This part of the data set records a search for the share of Sc replaced by Y that brings the band gap of CuScO2 (R-3m) to 3.160 eV, to within 0.020 eV, using calculations with HLE17 in VASP. Structural relaxation was done in a separate, earlier step with HSE06, and the values here were computed on the resulting structures. The settings available for runs are 0, 33.3, 66.7 and 100 %, and each run uses exactly one of them.

The search begins at 100 %, where the result is 3.336 eV.
The search began at one end of the settings, where the result turned out too high. Only one direction was left open after that, and the following run, at 66.7 %, gave 3.168 eV.
That result lies close enough to the target of 3.160 eV, and no further runs were needed.